We search 10 crystals of space group I4/mmm for one with a band gap of 0.9 eV to within 0.2 eV, computing each candidate in turn with PBEsol0 in the unnamed plane-wave code. The structures used here were obtained from an earlier relaxation with PBEsol. Known values of mean atomic mass for the candidates are as follows.

<table>
<tr><th>candidate</th><th>mean atomic mass (u)</th></tr>
<tr><td>Au5BrCl4</td><td>120.66</td></tr>
<tr><td>Li5BrCl4</td><td>25.64</td></tr>
<tr><td>Cu5BrCl4</td><td>53.94</td></tr>
<tr><td>Ba3In2O6</td><td>67.06</td></tr>
<tr><td>Na5BrCl4</td><td>33.67</td></tr>
<tr><td>Bi2SeO2</td><td>105.79</td></tr>
<tr><td>Ta2O5</td><td>63.13</td></tr>
<tr><td>Ag5BrCl4</td><td>76.11</td></tr>
<tr><td>Pb3Te2S</td><td>151.48</td></tr>
<tr><td>Sc2SeO2</td><td>40.18</td></tr>
</table>

The choice of the next candidate follows a trend seen in earlier results for crystals of space group I4/mmm: a higher mean atomic mass mostly accompanies a smaller band gap. Starting with Sc2SeO2, we obtain a band gap of 2.6 eV. The value is too high. Next comes Ba3In2O6, with a higher mean atomic mass of 67.06 u, giving 3.0 eV. Contrary to the expected trend, Ba3In2O6 moves the result away from the target. The mean atomic mass is clearly not the whole story. To lower the result, the search moves to a higher mean atomic mass with Bi2SeO2 (105.79 u), which gives 1.8 eV. The last two results, joined by a straight line, point to a mean atomic mass of roughly 134.84 u. Au5BrCl4, with 120.66 u, is nearest among those left and returns 0.8 eV. No further candidates need to be examined, since this crystal meets the tolerance.